The target is a band gap of 2.851 eV for SiC (wurtzite), with a tolerance of 0.020 eV. The thickness of a hydrogen-capped film with (11-20) faces is varied between runs, each calculated with PBE+D3(BJ) in CP2K 2026.2. Structural relaxation preceded the calculations and was carried out with PBEsol. At settings other than 6.2, 7.7, 9.2 and 10.8 Å, no runs could be done.

The calculation at 7.7 Å serves as a starting point and gives 3.127 eV. This value is too high. Since a single run does not indicate in which direction to proceed, a second run is made at 10.8 Å. It gives 2.849 eV. This lies within the tolerance, and the search ends after two runs.